### Matching a wanted density among crystals of space group R-3m

The task is to find, among 11 crystals of space group R-3m, one with a density of 2.1 g/cm³ within 0.4 g/cm³. The density is calculated with r2SCAN in the unnamed plane-wave code, candidate by candidate.

For guidance, the table gives the mean atomic mass of every candidate, already known.

| candidate | mean atomic mass (u) |
|---|---|
| TlBiSe2 | 143 |
| KAgF2 | 46 |
| Na2BrF | 36 |
| TlRhO2 | 85 |
| LuGaP2 | 77 |
| Pd | 106 |
| Cl | 35 |
| K2ICl | 60 |
| LaAgS2 | 78 |
| Tl | 204 |
| Mg | 24 |

For crystals of space group R-3m, earlier results link a higher mean atomic mass mostly to a higher density. The next candidate is chosen accordingly.

Starting with TlRhO2, we obtain a density of 10.2 g/cm³. Too high. We move to a lower mean atomic mass and take Mg (24 u), which gives 1.8 g/cm³. This crystal is therefore the one looked for. Search complete after two runs.